Aim: to find the pressure at which the mean nearest-neighbour distance of ZrCo6SiGe5 (P6mm) reaches 2.4242 Å, within 0.0020 Å. Method: MACE-MPA-0 calculations in MACE. The protocol allows calculations at 0, 2.5, 5 and 10 GPa and at no intermediate or further settings.

Starting at 0 GPa, the calculation yields 2.4336 Å. The current result is too high. It is known that pressure usually brings the atoms closer together, so the search moves to 5 GPa, where the value is 2.4155 Å. A straight line through the last two runs reaches the target at about 2.6 GPa. The nearest available setting is 2.5 GPa, which gives 2.4242 Å. This is within the tolerance, and the search ends.